The biaxial strain in the (001) plane at which the volume per atom of Si2Ge4SnPb (Fmm2) reaches 25.021 Å³ within 0.070 Å³ is sought. It is determined by PBEsol calculations with GPAW 26.7.0. Runs are restricted to -4.5, -3, -1.5 and 0 %, and no other settings can be used.

The calculation at 0 % yields 25.416 Å³. It is known that stretching a crystal usually gives it more volume. With the current value too high, −3 % was therefore chosen next, and 24.533 Å³ was obtained. The linear estimate based on the last two runs is −1.3 %. Taking the nearest available setting, −1.5 %, yields 24.980 Å³. With this, 25.021 Å³ is matched within the tolerance after three runs, and the search is closed.